### Biaxial strain in the (001) plane as a control on the Young's modulus of B3AsN2 (I-4m2)

We ask at which biaxial strain in the (001) plane the Young's modulus of B3AsN2 (I-4m2) reaches 532.77 GPa, within 3.00 GPa, and answer this with calculations using PBEsol in Quantum ESPRESSO 7.5. We restrict the runs to -1.6, -0.8, 0, +0.8 and +1.6 %, and no intermediate settings are computed.

At 0 %, the first calculation yields 518.57 GPa. We need a second point to find the direction, as the result is too low. At -0.8 %, the calculation yields 532.81 GPa. With this result inside the tolerance, the search concludes.